GeSnSb2Te5 (Cm) and its density: a scan of strain along [001] under uniaxial stress

Runs with PET-OMat-S in UPET are used to determine the strain along [001] under uniaxial stress at which GeSnSb2Te5 (Cm) has a density of 5.80 g/cm³, within 0.01 g/cm³. The settings open to calculation are limited to -1, 0, +1 and +2 %.

The search begins at 0 %, which gives 5.88 g/cm³. At this stage the result is too high. It is known that stretching a crystal usually lowers its density, so the search moved to +1 %, which gave 5.84 g/cm³. The last two runs, joined by a straight line, reach the target at approximately +2.0 %. The next run is therefore at +2 %, which gives 5.79 g/cm³. The result is within the tolerance, and no further runs are needed.

Each calculation mentioned above appears in the following table, ordered as it was run.

| strain (%) | density (g/cm³) |
|---|---|
| 0 | 5.88 |
| 1 | 5.84 |
| 2 | 5.79 |